Using VASP with PBE, several runs were made to find the biaxial strain in the (0001) plane at which Ba3C (P6_3/mcm) has an in-plane stress of -0.21 GPa, allowing a difference of 0.02 GPa. No settings other than -1, -0.5, +0.5 and +1 % can be used in the calculations.

The search starts at +0.5 %, where the result is 0.09 GPa.

The current result is too high. From physics it is known that more stretching needs more tensile stress. Following this, the next run used -0.5 % and gave -0.10 GPa.

From the last two runs, a straight line would reach the target near -1.08 %. Since the nearest available setting is -1 %, the next run uses it and gives -0.20 GPa.

This result is close enough to the target of -0.21 GPa, and the search stops after three runs.

For reference, the runs described so far are summarised below in the order in which they were done.

| strain (%) | in-plane stress (GPa) |
|---|---|
| 0.5 | 0.09 |
| -0.5 | -0.10 |
| -1 | -0.20 |